**Which strain along [100] under uniaxial stress puts the volume per atom of ZnWO4 (P2/c) where we want it**

To find the strain along [100] under uniaxial stress that brings the volume per atom of ZnWO4 (P2/c) to 10.932 Å³ (within 0.006 Å³), I ran a series of PBEsol calculations with VASP 6.6.1. Only the following settings are available for the runs: -1.5, -0.75, 0, +0.75 and +1.5 %.

At 0 % the result is 10.965 Å³. The value so far is too high. Since stretching a crystal usually gives it more volume, the next setting to try is -0.75 %, and that gives 10.936 Å³. The result is within the tolerance around the target, which ends the search after two runs.